I am searching for the strain along [0001] under uniaxial stress that brings the density of Ni2Ge (P6_3/mmc) to 9.05 g/cm³, within 0.01 g/cm³. Each run is a PBEsol calculation in VASP. For this, I am restricted to runs at 0, +1, +2 and +3 %.

Starting at 0 %, I get 9.20 g/cm³. The current value is too high, and stretching a crystal usually lowers its density. That points me to +2 %, which came out at 9.10 g/cm³.

A straight line through the last two runs reaches the target at about +3.0 %. The nearest setting available is +3 %, which gives 9.05 g/cm³. Good enough: the result is within tolerance, and I made three runs in total.